I looked for a crystal among 12 crystals of three elements with an elastic constant C33 of 241.32 GPa, give or take 20.00 GPa. Each candidate was calculated in turn with PET-OMAD-S in UPET. Earlier calculations already give the volume per atom for all candidates. Here they are:

\begin{tabular}{lrr}
\hline
candidate & structure & volume per atom (Å³) \\
\hline
Hf2SiC & R-3m & 15.3 \\
AlGaBi2 & P-4m2 & 31.9 \\
Hf5CN4 & I4/m & 11.5 \\
Al2CuAg & P-6m2 & 14.7 \\
Cu3Ag3Sn2 & P4mm & 16.3 \\
In2BiAs & I-42d & 32.7 \\
Be5CdTe6 & P31m & 23.8 \\
V2WN3 & P-62c & 9.0 \\
KLiTe & P6\_3/mmc & 30.2 \\
Sc4In3N7 & R-3m & 11.7 \\
SrAl2Bi2 & P6\_3/mmc & 31.5 \\
ZnCO3 & R-3c & 9.3 \\
\hline
\end{tabular}

Among crystals of three elements, a larger volume per atom has mostly gone with a lower elastic constant C33 in earlier results, so I let that guide which candidate to try.

For SrAl2Bi2, the first one I calculated, the elastic constant C33 is 58.67 GPa.

Below the target, so I went to a smaller volume per atom. Be5CdTe6 (23.8 Å³) gives 115.43 GPa.

That is too low, so next is a crystal with a smaller volume per atom: Hf2SiC, with 15.3 Å³. It gives 250.40 GPa.

That is close enough to 241.32 GPa, so the search ends with this crystal.